The question here is at which share of Ge replaced by Si the mean nearest-neighbour distance of Ge3N4 (Fd-3m) reaches 1.92 Å, within 0.01 Å. I answered it with PET-MAD-S 1.6 calculations in UPET. I should say that runs are possible at 0, 33.3, 50, 83.3 and 100 % and at nothing in between.

I started at 83.3 %, which gave 1.81 Å. That is too low, and from one run alone it isn't clear which way to go, so the second run was at 33.3 %. It gave 1.85 Å. Since the last step helped but didn't go far enough, I continued to 0 %. The result was 1.92 Å. That meets the target within the tolerance, so there was no need to go further. In all, the search used three runs.

The runs described so far are listed below in the order they were made.

```
share replaced (%)  mean nearest-neighbour distance (Å)
83.3                                               1.81
33.3                                               1.85
0                                                  1.92
```